The question was which of these 10 crystals that contain gallium has a volume per atom of 11.3 Å³, give or take 0.7 Å³. I ran the candidates one by one with vdW-DF-cx in SIESTA.

Each candidate's mean atomic mass was already available:

```
candidate,structure,mean atomic mass (u)
ZnGa4CdO8,F-43m,41.76
Ga2Pt,antifluorite,111.51
TiGa3O6,R3,35.30
Ga2InN3,P3m1,49.38
GaCuI2Br2,C2/m,91.15
Hf3GaN2,Immm,105.53
Ga2In2BiAs3,P3m1,100.35
LiGa2Rh,Heusler,62.32
GaBi,zinc blende,139.35
Ga2PN,P-6m2,46.11
```

The choice follows a trend seen for crystals that contain gallium: where the mean atomic mass is higher, the volume per atom is mostly larger too. The first run was for Ga2InN3. It gave a volume per atom of 13.1 Å³. The result was above the target. So I went to a lower mean atomic mass and chose ZnGa4CdO8 (41.76 u). That gave 11.2 Å³. That matches 11.3 Å³ within the tolerance. This is the one. It took two runs.